At which isotropic strain does the volume per atom of YN (rock salt) come to 16.04 Å³, within 0.05 Å³? Calculations with PBE in the unnamed plane-wave code answer this. Runs are possible at -3, -2.5, -1, -0.5, 0, +0.5, +1, +1.5, +2, +2.5 and +3 % and at no other setting.

Starting at 0 %, the calculation gives 14.76 Å³. With the result too low, the choice of the next setting follows from the fact that a stretched lattice has more volume per atom. Running +2 % gives 15.66 Å³.

The straight line through the last two points crosses the target at about +2.84 %. Running at +3 %, the closest available setting, gives 16.13 Å³. With the target between the results at +2 % and +3 %, the run at +2.5 % comes next and gives 15.89 Å³. Between +2.5 % and +3 %, two adjacent settings, the result passes through 16.04 Å³, yet neither setting lands within the tolerance. The closest result is 16.13 Å³, from +3 %. A linear estimate places 16.04 Å³ at roughly +2.81 %.